Screening crystals of space group P4/mmm by density

This part looks for a crystal among 9 crystals of space group P4/mmm whose density is 6.3 g/cm³, with a tolerance of 0.2 g/cm³. Candidates are calculated one after the other with SevenNet-l3i5, using SevenNet 0.13.0.

For every candidate, the mean atomic mass is already available, as shown below.

```json
[
  {"candidate": "Na2Hf2O5", "mean atomic mass (u)": 54},
  {"candidate": "Hf3Ti5N8", "mean atomic mass (u)": 55},
  {"candidate": "Al2CoRu", "mean atomic mass (u)": 53},
  {"candidate": "LaTaGe2O6", "mean atomic mass (u)": 56},
  {"candidate": "Na2ZnPt", "mean atomic mass (u)": 77},
  {"candidate": "BaSrRh2O6", "mean atomic mass (u)": 53},
  {"candidate": "CdHgO2", "mean atomic mass (u)": 86},
  {"candidate": "Sr2YNbO6", "mean atomic mass (u)": 45},
  {"candidate": "NiMo", "mean atomic mass (u)": 77}
]
```

Among crystals of space group P4/mmm, a higher mean atomic mass has mostly been found together with a higher density in earlier results, so this helped decide which candidate to try next.

For the first candidate, CdHgO2, the calculated density is 10.0 g/cm³.

This is too high, so the next candidate has a lower mean atomic mass: LaTaGe2O6, with 56 u. It gives 5.9 g/cm³.

This is too low, so the next candidate has a higher mean atomic mass: Na2ZnPt, with 77 u. It gives 6.4 g/cm³.

This matches the target of 6.3 g/cm³ within the tolerance, so the search among the crystals ends here.